This problem asks for the share of Pd replaced by Rh that brings the Young's modulus of Pd (fcc) to 283 GPa, within 20 GPa. Each run is a PET-OMAD-S calculation in UPET. Calculations can be carried out only at the following settings: 0, 25, 50, 75 and 100 %.

A first run is made at 0 %. It gives 92 GPa. The first run, at the extreme setting, gave a value that was too low, which leaves only one direction open. The run at 50 % comes next and yields 270 GPa. This lies within the tolerance of the target value, and no further runs are needed.